Calculations with rMS-RPBEl in VASP 6.6.1 show at which strain along [110] under uniaxial stress the Fermi velocity of Ir (fcc) comes to 8.10 ×10⁵ m/s, within 0.01 ×10⁵ m/s. We can compute results at -0.8, 0, +0.8 and +1.6 %, and at no other setting.

A first run at 0 % gives 8.17 ×10⁵ m/s.

This is too high. One run does not show which way to go. So a second run is made at +0.8 %. It gives 8.10 ×10⁵ m/s.

This is within the tolerance, and the search ends.